To identify which of 12 bismuth-doped crystals reaches a substitution energy of 8.682 eV within 0.300 eV, the substitution energy is calculated candidate by candidate with r2SCAN as implemented in the unnamed code. As a starting point, the distance to the site's neighbours of each candidate, as determined in earlier calculations, is shown below.

| candidate | crystal structure | defect | mean distance to neighbours (Å) |
|---|---|---|---|
| Mg3Zn2O5 | I4/mmm | Bi-doped, cell of 50 atoms | 2.3142 |
| GaP | zinc blende | Bi-doped, cell of 32 atoms | 2.6178 |
| Cu3Sn | P6_3/mmc | Bi-doped, cell of 24 atoms | 2.8407 |
| Cd5Hg2Te6Se | Imm2 | Bi-doped, cell of 28 atoms | 2.8519 |
| ZnAg2GeTe4 | I-4 | Bi-doped, cell of 32 atoms | 2.7691 |
| TaNO | C2/m | Bi-doped, cell of 48 atoms | 2.1926 |
| SiB3 | Imma | Bi-doped, cell of 64 atoms | 2.2075 |
| W2Mo3Si3 | Ibam | Bi-doped, cell of 32 atoms | 2.7164 |
| Sr2As | I4/mmm | Bi-doped, cell of 30 atoms | 3.4912 |
| ZrTiPd2Si4 | Pm | Bi-doped, cell of 32 atoms | 2.8156 |
| ZrO2 | rutile | Bi-doped, cell of 24 atoms | 2.2172 |
| TaC | rock salt | Bi-doped, cell of 54 atoms | 2.3341 |

Earlier results for bismuth-doped crystals show that those with a larger distance to the site's neighbours mostly have a lower substitution energy. This trend was used to guide the choice of candidates.

The first crystal examined is Bi-doped W2Mo3Si3, and its substitution energy is 5.890 eV.

To raise the result, a crystal with a smaller distance to the site's neighbours is selected: Bi-doped Mg3Zn2O5 (2.3142 Å). Its calculation yields 8.120 eV.

The last two results, joined by a straight line, indicate a distance to the site's neighbours of approximately 2.2128 Å. The candidate closest to this, Bi-doped ZrO2 (2.2172 Å), gives 8.540 eV.

This crystal is therefore the one that was sought, and the search was concluded after three runs.